**Selection of a crystal by density from crystals of space group P3m1 that contain phosphorus**

Among 13 crystals of space group P3m1 that contain phosphorus, a crystal with a density of 2.77 g/cm³, within 0.20 g/cm³, was sought. Candidates were calculated one after another with r2SCAN in VASP 6.6.1.

Each candidate was listed with its mean atomic mass, which was known beforehand.

```json
[
  {"candidate": "AlSb2AsP2", "mean atomic mass (u)": 67.9},
  {"candidate": "YAlP2", "mean atomic mass (u)": 44.5},
  {"candidate": "Ga2AsP", "mean atomic mass (u)": 61.3},
  {"candidate": "GaB2PN2", "mean atomic mass (u)": 25.1},
  {"candidate": "Ga8Sb7P", "mean atomic mass (u)": 90.1},
  {"candidate": "InBSbP", "mean atomic mass (u)": 69.6},
  {"candidate": "AlGaTlP3", "mean atomic mass (u)": 65.7},
  {"candidate": "Al5GaAs3P3", "mean atomic mass (u)": 43.5},
  {"candidate": "Ta3Nb5P8", "mean atomic mass (u)": 78.4},
  {"candidate": "Al2GaAs2P", "mean atomic mass (u)": 50.8},
  {"candidate": "Ta2ReMoP4", "mean atomic mass (u)": 96.0},
  {"candidate": "GaIn2AsP2", "mean atomic mass (u)": 72.7},
  {"candidate": "Al2PN", "mean atomic mass (u)": 24.7}
]
```

The choice of candidates followed earlier results for crystals of space group P3m1 that contain phosphorus, in which a higher mean atomic mass mostly came with a higher density.

Al5GaAs3P3 was calculated first and gave 3.34 g/cm³.

The value lay above the target. GaB2PN2, with a lower mean atomic mass of 25.1 u, was calculated next and gave 4.26 g/cm³.

The result for GaB2PN2 moved away from the target, against the rule of thumb, so the mean atomic mass was not all that counted. The search went on. Since the value was above the target, the search moved to a lower mean atomic mass with Al2PN, at 24.7 u, which gave 2.75 g/cm³.

This crystal was the one sought, and no further candidates were examined.